## Choice of strain along [001] under uniaxial stress for a target transverse strain in LuAuSn (half-Heusler)

This entry determines, by PET-OMAD-S calculations in UPET, the strain along [001] under uniaxial stress at which LuAuSn (half-Heusler) attains a transverse strain of 0.52 % within 0.05 %. For this question I am restricted to runs at -1.6, -0.8, +0.8 and +1.6 %.

At +1.6 % the result is −0.50 %. So far the result is too low. It is known that a crystal that is stretched in one direction usually shrinks across it. This points me to −0.8 %, and that run gives 0.27 %. Drawing a straight line through the two latest results, I expect the target at roughly −1.58 %. The nearest setting I can use is −1.6 %. It gives 0.55 %. With this value inside the tolerance, the search is complete after three runs.